The task is to identify which of 12 selenium vacancies has a defect formation energy of 1.74 eV, within 0.07 eV. The defect formation energy is calculated for one candidate at a time with PBE+D3(BJ) in VASP.

Earlier calculations provide the maximum shift of a host atom for each candidate. These values are given in the following table.

<table>
<tr><th>candidate</th><th>crystal structure</th><th>defect</th><th>max. shift of a host atom (Å)</th></tr>
<tr><td>W4TeSe7</td><td>P3m1</td><td>Se vacancy (site 5 of 7), cell of 35 atoms</td><td>0.138</td></tr>
<tr><td>AlSbSe3</td><td>P3m1</td><td>Se vacancy (next to 3 Sb), cell of 34 atoms</td><td>0.190</td></tr>
<tr><td>ZnPbTeSe</td><td>R3m</td><td>Se vacancy, cell of 27 atoms</td><td>1.504</td></tr>
<tr><td>Sn4Se3S5</td><td>Pm</td><td>Se vacancy (site 2 of 3), cell of 23 atoms</td><td>0.641</td></tr>
<tr><td>W3MoSe6S2</td><td>P3m1</td><td>Se vacancy (site 3 of 6), cell of 35 atoms</td><td>0.089</td></tr>
<tr><td>TaMoSe2S2</td><td>P3m1</td><td>Se vacancy (next to 3 Mo), cell of 23 atoms</td><td>0.045</td></tr>
<tr><td>WSe2</td><td>P6_3/mmc</td><td>Se vacancy, −3% biaxial strain in the (0001) plane, cell of 23 atoms</td><td>0.097</td></tr>
<tr><td>GaIn3Se2S2</td><td>P3m1</td><td>Se vacancy (site 2 of 2), cell of 31 atoms</td><td>0.272</td></tr>
<tr><td>Mo4TeSe7</td><td>P3m1</td><td>Se vacancy (site 3 of 7), cell of 35 atoms</td><td>0.062</td></tr>
<tr><td>Hf2TiTa2Se10</td><td>P3m1</td><td>Se vacancy (site 9 of 10), cell of 44 atoms</td><td>0.410</td></tr>
<tr><td>TaWSe3S</td><td>P3m1</td><td>Se vacancy (site 1 of 3), cell of 23 atoms</td><td>0.130</td></tr>
<tr><td>TiPt3Se7S</td><td>Pm</td><td>Se vacancy (site 6 of 7), cell of 23 atoms</td><td>0.078</td></tr>
</table>

The selection relies on a trend seen in earlier results for selenium vacancies: those with a larger maximum shift of a host atom mostly have a lower defect formation energy.

The first candidate is the Se vacancy in AlSbSe3, whose defect formation energy comes out as 1.52 eV. The result lies below the target, so the Se vacancy in Mo4TeSe7 is taken next because of its smaller maximum shift of a host atom of 0.062 Å. It gives 3.19 eV. The linear estimate based on the last two results corresponds to a maximum shift of a host atom of approximately 0.173 Å. The next candidate is therefore the Se vacancy in W4TeSe7, with 0.138 Å, which gives 3.11 eV. Outcome: the target of 1.74 eV was not reached. Taken together with the guiding rule, the results so far place the wanted maximum shift of a host atom between 0.138 Å and 0.190 Å. No candidate not yet tried has a value in that interval, and the search has accordingly been stopped. The closest value obtained was 1.52 eV, for the Se vacancy in AlSbSe3.